At what strain along [11-20] under uniaxial stress does TiNiSi4 (R-3m) reach a transverse strain of 0.247 %, within 0.030 %? I addressed this with a series of LDA calculations in SIESTA. Calculations can be carried out only at the following settings: -1, -0.5, +0.5 and +1 %.

The first run, at +0.5 %, gave −0.155 %. The value obtained so far was too low. Since a crystal that is stretched in one direction usually shrinks across it, I chose −0.5 % as the next setting, which gave 0.151 %.

A linear estimate from the last two runs places the target near −0.81 %. I therefore ran at −1 %, the closest setting available, and obtained 0.305 %. Neither −1 % nor −0.5 % brought the result within the tolerance, although these adjacent settings bracket the target of 0.247 %. The best of the two is −1 %, at 0.305 %. By linear interpolation, the target would be met at approximately −0.81 %.